The question is at which pressure the lattice parameter c of RuMoTe2Se2 (P2/m) reaches 6.389 Å, within 0.005 Å. We answer it with LDA calculations in SIESTA. Any run has to use one of 0, 1, 2 and 4 GPa. Settings in between are not available.

Run one, at 1 GPa: 6.411 Å. The current value is too high, and pressure usually shortens the lattice parameters. So the next run uses 2 GPa. The result is 6.399 Å. We moved toward the target but not far enough. The next run, at 4 GPa, gives 6.376 Å. Between 2 GPa and 4 GPa, which are neighbours, the result passes through 6.389 Å. Still, neither run is within the tolerance. We report 2 GPa as the closest, at 6.399 Å. A straight line between the two points gives about 2.9 GPa for the target.

The table below lists every run described above, in the order they were made.

```json
[
  {"pressure (GPa)": 1, "c (Å)": 6.411},
  {"pressure (GPa)": 2, "c (Å)": 6.399},
  {"pressure (GPa)": 4, "c (Å)": 6.376}
]
```